Target: an elastic constant C12 of 39.2 GPa, within 5.0 GPa. The candidates are 9 crystals that contain indium. Their elastic constant C12 is calculated one by one with SevenNet-l3i5+D3(BJ) in SevenNet 0.13.0.

The formation energy of every candidate is known from earlier calculations. It is listed below.

| candidate | formation energy (eV/atom) |
|---|---|
| GaInS3 (R3c) | -0.6316 |
| Zn3In2Te6 (P3m1) | -0.2973 |
| ScAl2InO6 (P-3m1) | -2.8494 |
| ScGa2InO6 (R3) | -2.2428 |
| AlGaIn2O6 (P-6m2) | -2.0730 |
| GaInS2 (P6_3mc) | -0.6338 |
| In5AsP4 (R3m) | -0.1732 |
| GaInCu2O4 (P-6m2) | -1.2012 |
| Ga3InSe4 (P3m1) | -0.5245 |

The candidates are crystals that contain indium. For such crystals that contain indium, earlier results link a higher formation energy with a lower elastic constant C12 in most cases. The choice relies on this link. The first candidate is ScAl2InO6. Its elastic constant C12 comes out at 156.2 GPa. This lies above the target. The search moves to a higher formation energy. The candidate is GaInS2 (-0.6338 eV/atom), and it gives 38.3 GPa. This crystal is the one sought. The search ends.